We look for the biaxial strain in the (001) plane that brings the strain normal to the plane of Sc2InBiN4 (P4/mmm) to -0.6 % (tolerance 0.1 %), using PBEsol in VASP. Runs are possible only at -2, -1, +1 and +2 %.

At +2 %, the first result is -1.3 %.

With the value too low, the search turns to +1 %, because a crystal that is stretched in a plane usually gets thinner across it. The run gives -0.6 %. This meets the target of -0.6 % within the tolerance, and the search stops.